**Finding the share of Cu replaced by Mn that gives CuO (P4_2/mmc) the wanted density of states near the Fermi level**

I looked for the share of Cu replaced by Mn that brings the density of states near the Fermi level of CuO (P4_2/mmc) to 0.474 states/eV per atom, within 0.009 states/eV per atom, using PBEsol in the unnamed plane-wave code. We can only run at 0, 25, 50 and 75 %, which means the closest match among those is the best we can report.

At 0 %, the first calculation comes out at 0.569 states/eV per atom. That first value was too high, and because it came from the setting at the edge of the range, there's just one direction left to try. 50 % came next and gave 0.494 states/eV per atom. The linear estimate from the last two runs is about 63 %. I used the nearest available setting, 75 %, and got 0.447 states/eV per atom. So the search ends without a match. The results for 50 % and 75 % bracket 0.474 states/eV per atom, but both are outside the tolerance. The nearest is 50 % at 0.494 states/eV per atom, and a linear interpolation suggests the target would be reached at about 61 %.